## Matching a chosen minimum direct gap within crystals of two elements

Aim: find among 11 crystals of two elements one whose minimum direct gap is 4.09 eV, within 0.20 eV. Candidates are run one by one with PBE+D3(BJ) in GPAW. Before these calculations, all structures were relaxed with PBEsol. For guidance, the known mean atomic mass of each candidate:

| candidate | structure | mean atomic mass (u) |
|---|---|---|
| LiI | zinc blende | 66.9 |
| NaSi | C2/c | 25.5 |
| GaAs | zinc blende | 72.3 |
| SiSe2 | C2 | 62.0 |
| AlN | zinc blende | 20.5 |
| TeO2 | P4_32_12 | 53.2 |
| LiF | rock salt | 13.0 |
| Al2O3 | R3m | 20.4 |
| GaP | zinc blende | 50.3 |
| BeSe | zinc blende | 44.0 |
| Al2O3 | R-3 | 20.4 |

The choice is steered by earlier results for crystals of two elements, in which mean atomic mass and minimum direct gap mostly move in opposite directions, a higher mean atomic mass going with a smaller minimum direct gap. First up is NaSi, which gives 1.27 eV. Since that is too low, LiF is run next for its lower mean atomic mass (13.0 u). It gives 9.24 eV. By a linear estimate the target sits at a mean atomic mass of about 21.1 u, so the next candidate is AlN, with 20.5 u, the nearest of those left. Result: 4.17 eV. This is the crystal we were looking for, so the search stops here.